The question is which pressure gives Li2O (antifluorite) a volume per atom of 8.08 Å³, with a tolerance of 0.03 Å³. SevenNet-0 calculations in SevenNet settle it. Runs are restricted to 0, 1.5, 3, 4.5 and 6 GPa, and the search is confined to these settings.

Starting at 0 GPa, the result is 8.43 Å³. It is known that pressure lowers the volume per atom. Because the current value is too high, the next run used 1.5 GPa and obtained 8.25 Å³. A straight line through the last two runs reaches the target at about 2.9 GPa. The nearest available setting, 3 GPa, gives 8.10 Å³. This is within the tolerance. The search is complete after three runs.

Taken together, the runs form the sequence shown in the table below, from first to last.

| pressure (GPa) | volume per atom (Å³) |
|---|---|
| 0 | 8.43 |
| 1.5 | 8.25 |
| 3 | 8.10 |